Identification of a crystal with a prescribed band gap among crystals that contain aluminium

A band gap of 3.707 eV, within 0.070 eV, is sought among 9 crystals that contain aluminium. For this purpose, the candidates are calculated individually with GPAW at the PBEsol level. Prior to these calculations, all structures had been relaxed with PBE. The candidates are listed below together with their mean atomic masses, which are known in advance.

\begin{tabular}{lrr}
\hline
candidate & structure & mean atomic mass (u) \\
\hline
GaAlSb2 & Pmc2\_1 & 85 \\
Al2In3BAs6 & Cm & 72 \\
AlGa5Sb5As & Cm & 88 \\
AlGaO3 & R32 & 29 \\
Al5Mo3 & P4/mmm & 53 \\
Al2GaP3 & Imm2 & 36 \\
Al2SbP & R3m & 52 \\
ScAl2In2N5 & C2/m & 40 \\
Lu2ScAl9 & P-3m1 & 53 \\
\hline
\end{tabular}

The choice of the next candidate was guided by earlier results for crystals that contain aluminium, according to which the band gap mostly falls as the mean atomic mass rises.

A first calculation is performed for Al2In3BAs6 and yields a band gap of 0.000 eV. As the value falls short of the target, a candidate with a lower mean atomic mass is chosen, namely AlGaO3 (29 u), which yields 3.687 eV. This crystal is thus the one sought, and no further candidates were calculated. In total, two runs were made.